Below, the pressure is varied for NaNO2 (Imm2) until its minimum optical phonon frequency lies within 3.0 cm⁻¹ of 149.8 cm⁻¹. The calculations were done in VASP with PBEsol. Results can be looked up for the settings 0, 2.5, 5 and 10 GPa, but not for any intermediate setting.

The first run, at 10 GPa, gives 190.2 cm⁻¹.

With the first run at the edge of the range and its value too high, there is just one direction left. We continue with 5 GPa and obtain 168.0 cm⁻¹.

A straight line through the two latest points meets the target at roughly 0.9 GPa, so the next run is at the nearest available setting, 0 GPa. It yields 129.0 cm⁻¹.

A straight line through the last two runs reaches the target at about 2.7 GPa. The nearest setting available is 2.5 GPa, which gives 151.3 cm⁻¹.

This meets the target within the tolerance. In total the search took four runs.